## Finding the share of Ni replaced by Al that gives NiCuSb2 (P-3m1) a chosen lattice parameter a

Goal: a lattice parameter a of 4.0639 Å for NiCuSb2 (P-3m1), within 0.0040 Å, by choosing the share of Ni replaced by Al. Method: r2SCAN, run in VASP. Runs are available only at 0, 11.11, 16.67 and 25 %.

The search starts at 11.11 %, which gives 4.0965 Å. Too high so far. We cannot yet tell which way to move. The second run, at 16.67 %, yields 4.1136 Å.

By a linear estimate, the target lies at about 0.5 %. The nearest setting available is 0 %, which yields 4.0634 Å. This falls within the tolerance. No further runs are needed.

The table lists every run described above, in the order in which it was made.

| share replaced (%) | a (Å) |
|---|---|
| 11.11 | 4.0965 |
| 16.67 | 4.1136 |
| 0 | 4.0634 |